Here the band gap of GaSe (R3m) should come out at 0.83 eV, within 0.02 eV. The unknown is the strain along [1-100] under uniaxial stress. We search for it with LDA runs in CP2K 2026.2. Only a fixed set of settings is allowed: -2, -1, 0, +1 and +2 %.

At 0 %, the starting point, the value is 0.73 eV. The result lies below the target, and one run gives no direction. So we also run at +1 %, which gives 0.62 eV. A linear estimate from the last two points puts the target near -0.9 %. We run at -1 %, the closest setting on offer, and get 0.82 eV. This meets the target of 0.83 eV. We stop here.